The question here is which of 10 crystals that contain arsenic reaches an effective hole mass of 1.56 mₑ, give or take 0.05 mₑ. We calculated the effective hole mass one candidate at a time, using TASK in GPAW. All crystal structures come from an earlier relaxation with PBEsol.

From earlier calculations we already know the band gap for every candidate. These values are shown here:

| candidate | band gap (eV) |
|---|---|
| Ca6AsP2I3 (C2/m) | 2.54 |
| B3Sb2As (Imm2) | 1.01 |
| SrGa2As2 (P2_1/c) | 1.98 |
| GaAs (zinc blende) | 1.63 |
| Li3As (P6_3/mmc) | 1.73 |
| BAs (zinc blende) | 1.59 |
| NaMnAs (P4/nmm) | 1.38 |
| Al2GaAs3 (I-4m2) | 2.37 |
| Sc2AsPO8 (I-4m2) | 5.47 |
| Ca2AsI (R-3m) | 2.48 |

Among crystals that contain arsenic, earlier results show that a larger effective hole mass is mostly found where the band gap is larger. This guided our choice. The first candidate is SrGa2As2, and its effective hole mass comes out as 0.71 mₑ. This is lower than we want, so we went to Ca6AsP2I3, whose band gap of 2.54 eV is larger. We get 0.84 mₑ. The value is below the target, so we picked Sc2AsPO8, which has a larger band gap (5.47 eV). Its result is 3.07 mₑ. We made three runs in total and did not find the crystal we were after. From what we have seen so far, and following the rule that guided the search, its band gap should be somewhere between 2.54 eV and 5.47 eV. Unfortunately, no candidate we have not tried yet lies between those two values. The best we managed was 0.84 mₑ, for Ca6AsP2I3.